**Setting the share of Sn replaced by Ta for a given formation energy of GeSn3O8 (I-42m)**

For GeSn3O8 (I-42m), the share of Sn replaced by Ta is to be found at which the formation energy comes to −2.2715 eV/atom, with a tolerance of 0.0400 eV/atom. The runs are done with MACE-MPA-0 in MACE. Runs can be performed at the following settings only: 0, 33.3, 66.7 and 100 %.

First, 0 % is tried. This gives −1.6845 eV/atom. Too high a value was returned by the first run, made at an extreme setting. This left settings on a single side, of which 33.3 % was taken next. It gave −2.0128 eV/atom.

Linear estimation from the last two runs points to about 60 %, so 66.7 % is used as the nearest setting. This yields −2.2981 eV/atom. This result is accepted, as it falls within the tolerance of the target. The search required three runs.